**Finding a suitable basal-plane lattice thermal conductivity at 300 K among crystals of space group P3m1**

This example shows how to search 8 crystals of space group P3m1 for a basal-plane lattice thermal conductivity at 300 K of 11.42 W/(m K), to within 1.00 W/(m K), by calculating the basal-plane lattice thermal conductivity at 300 K of one candidate at a time with PBEsol in the unnamed code. Before we begin, it helps to look at the transverse speed of sound of each candidate, known from earlier calculations.

```
candidate    transverse speed of sound (km/s)
Al5GaN6                                  5.57
Ga2SbAs                                  2.53
MgZn3Te2Se2                              2.01
ZnCdO2                                   1.94
Cd3HgTe2Se2                              1.47
Hg6Te3Se2S                               1.29
Cd2HgS3                                  1.72
Al3SbAsP                                 3.20
```

For crystals of space group P3m1, earlier results suggest that the basal-plane lattice thermal conductivity at 300 K is mostly higher where the transverse speed of sound is higher. This is our guide in choosing the next candidate.

1. Our first calculation is for Cd2HgS3, and it gives 3.46 W/(m K).
2. The result is below the target, so the next candidate should have a higher transverse speed of sound. We choose ZnCdO2, with 1.94 km/s, and get 6.94 W/(m K).
3. Too low. Following the rule of thumb, we move to a higher transverse speed of sound and try Ga2SbAs (2.53 km/s), which gives 17.56 W/(m K).
4. If we draw a straight line through the last two results, the target falls at a transverse speed of sound of roughly 2.19 km/s. The closest remaining candidate is MgZn3Te2Se2 (2.01 km/s), which gives 6.97 W/(m K).

Here the search finishes, and it has not turned up the crystal we wanted. Based on our results and on the rule used to choose candidates, a transverse speed of sound between 2.01 km/s and 2.53 km/s would be expected, but none of the candidates still untried has one. Of everything we computed, MgZn3Te2Se2's value of 6.97 W/(m K) was the closest.